## A target minimum optical phonon frequency among crystals of space group P-4m2

Search among 12 crystals of space group P-4m2 for a minimum optical phonon frequency of 243.9 cm⁻¹, within 5.0 cm⁻¹. Each candidate is calculated separately with PBE, using SIESTA 5.4.2. For each candidate, the bulk modulus is already available from previous calculations:

```
candidate  bulk modulus (GPa)
GaAlN2                 177.40
MgHgS2                  54.12
MnHgS2                  61.64
In2AsP                  51.14
CdCuO2                 122.24
HgZnTe2                 50.73
GaAlAs2                 63.94
Cd2SeS                  50.10
ScInN2                 126.20
Al2SbAs                 58.17
ZnCdO2                 102.39
Zn2TeSe                 48.37
```

Within crystals of space group P-4m2, earlier results show that candidates with a higher bulk modulus mostly have a higher minimum optical phonon frequency. The next candidate is chosen accordingly.

We start with MgHgS2. The result is 45.7 cm⁻¹. The value is below the target. The next candidate, ScInN2, has a higher bulk modulus of 126.20 GPa and yields 157.1 cm⁻¹. Too low, so a higher bulk modulus is chosen: GaAlN2, at 177.40 GPa. Result: 246.4 cm⁻¹. This is the crystal that was looked for. The search took three runs.